The aim is to find the biaxial strain in the (0001) plane at which the minimum direct gap of Ge3N4 (P31c) reaches 2.48 eV, to within 0.04 eV. This is determined from calculations with PBEsol in VASP 6.6.1. The settings open to calculation are limited to -2, -1, 0, +1 and +2 %.

The initial calculation, at 0 %, returns 2.28 eV.
As the result is too low and the direction is not yet known, a further run is made at +1 %. This gives 2.04 eV.
The last two runs, joined by a straight line, reach the target at approximately -0.8 %. The next run is therefore at -1 %, which gives 2.48 eV.
The result is within the tolerance, and no further runs are needed.